The aim is to find the biaxial strain in its plane that brings the density of states at the Fermi level of ZrTiSe4 (single layer) to 0.167 states/eV per atom within 0.005 states/eV per atom. We calculate this with LDA in FLEUR. We use crystal structures that were previously relaxed with PBE. We compute this quantity only at -1.6, -0.8, 0, +0.8 and +1.6 %.

The first run, at 0 %, gives 0.141 states/eV per atom.

Being too low, this result needs a second run to indicate the direction. At +1.6 %, we obtain 0.089 states/eV per atom.

From a linear estimate, the target lies at about -0.80 %. The nearest setting we can use is -0.8 %, and it yields 0.164 states/eV per atom.

With this value inside the tolerance around the target of 0.167 states/eV per atom, the search concludes.